**Search over biaxial strain in the (001) plane for a target maximum zone-centre phonon frequency without LO shift in TaAl3 (I4/mmm)**

Task: find the biaxial strain in the (001) plane at which the maximum zone-centre phonon frequency without LO shift of TaAl3 (I4/mmm) reaches 384.1 cm⁻¹, within 2.0 cm⁻¹. Calculations use r2SCAN in VASP. The available settings are limited to -1, 0, +1 and +2 %, and no runs are possible in between.

The first run, at +1 %, gives 354.1 cm⁻¹.

The result lies below the target. A second run at −1 % is made to find the direction and yields 383.4 cm⁻¹. This agrees with the target within tolerance, which ends the search.